The question is which strain along [11-20] under uniaxial stress gives CdO (wurtzite) a transverse strain of -0.69 %, within 0.09 %. It was answered by calculations with PET-OMat-S in UPET 0.3.1. Calculations are available only at the following settings: -2, -1, +1 and +2 %.

At +1 %, the starting point, the result is -0.42 %.

The value so far is too high. Since a crystal that is stretched in one direction usually shrinks across it, the next setting to try is +2 %, which gives -0.85 %.

No setting reaches the target within the tolerance. The target of -0.69 % lies between the results for +1 % and +2 %, which are neighbours, but neither is close enough. The nearer one is +2 %, with -0.85 %. A straight line between the two results would hit the target at about +1.6 %.